One candidate at a time, the volume per atom of 10 crystals of space group Cmmm that contain platinum is calculated with PET-OMat-S in UPET until one lies within 0.200 Å³ of 13.298 Å³. Each candidate's mean atomic mass, known beforehand, appears in the table below.

```
candidate,mean atomic mass (u)
Fe2Ni9Pt,70
Ta2Al4CuPt,91
TiNi2PtSi8,49
PtRhO4,60
Ag2Pt3Ru5,131
CaAgPt4,155
Fe7Pt,73
Al6Ni2CuPt3,77
FeNi2Pt,92
Al6NiPt2Ru3,76
```

Earlier results for crystals of space group Cmmm that contain platinum show that those with a higher mean atomic mass mostly have a larger volume per atom, and this guides the choice.

1. The search opens with Al6Ni2CuPt3, which gives 13.690 Å³.
2. Too high. Next comes Fe7Pt, whose mean atomic mass is lower, at 73 u, and its result is 12.348 Å³.
3. With the result too low, Al6NiPt2Ru3 is chosen for its higher mean atomic mass of 76 u. It yields 13.656 Å³.

After three runs, the screen ends without a match. Going by the results so far and the rule that guided the search, the wanted crystal should have a mean atomic mass between 73 u and 76 u, yet none of the untried candidates falls in that range. The closest result was that of Al6NiPt2Ru3, with 13.656 Å³.